**A target minimum direct gap among crystals that contain nitrogen**

Here's a search through 10 crystals that contain nitrogen for a minimum direct gap of 1.104 eV (tolerance 0.060 eV). Each minimum direct gap is an LDA calculation in Quantum ESPRESSO, done one candidate at a time. Before these calculations, the structures had been relaxed with r2SCAN+rVV10, which is another method. The mean atomic mass is already known for every candidate:

\begin{tabular}{lrr}
\hline
candidate & structure & mean atomic mass (u) \\
\hline
Al3B4N7 & Cm & 16 \\
InB2N3 & Fmm2 & 30 \\
ReNCl4 & I4 & 57 \\
BN & P6\_3/mmc & 12 \\
GaBN2 & Aem2 & 27 \\
AlBN2 & P3m1 & 16 \\
GaB2N3 & Fmm2 & 22 \\
ScB2N3 & Fmm2 & 18 \\
BN & P-6m2 & 12 \\
GaBN2 & P-62m & 27 \\
\hline
\end{tabular}

Earlier results for crystals that contain nitrogen show that a higher mean atomic mass mostly goes with a smaller minimum direct gap, so that's a useful guide for picking the next candidate.

ScB2N3 comes first, at 1.990 eV. That's above the target. Next is InB2N3, whose mean atomic mass is higher at 30 u, and it gives 2.914 eV. InB2N3 went in the opposite direction to what the mean atomic mass suggested, so the mean atomic mass is only a rough guide. Since the result is above the target, I picked a crystal with a higher mean atomic mass, ReNCl4 with 57 u, and got 1.117 eV. It's within the tolerance, so this is the one. Total: three runs.